# Value of the biaxial strain in the (100) plane for a chosen mean nearest-neighbour distance in GdTaO4 (P2/c)

Which biaxial strain in the (100) plane gives GdTaO4 (P2/c) a mean nearest-neighbour distance of 2.0179 Å, within 0.0009 Å? Runs with SevenNet-l3i5 in SevenNet 0.13.0 settle the question. Calculations are available only at the following settings: 0, +1.5, +3 and +4.5 %.

Starting at 0 %, the value comes out as 2.0003 Å. The value so far is too low. Since stretching a crystal usually moves its atoms apart, the next run uses +3 %, which gives 2.0101 Å. By a linear estimate, the target lies at about +5.4 %. The next run uses the nearest available setting, +4.5 %, and gives 2.0178 Å. The value falls inside the tolerance around the target, 2.0179 Å, and the search ends.

The table lists each of these runs in sequence.

| strain (%) | mean nearest-neighbour distance (Å) |
|---|---|
| 0 | 2.0003 |
| 3 | 2.0101 |
| 4.5 | 2.0178 |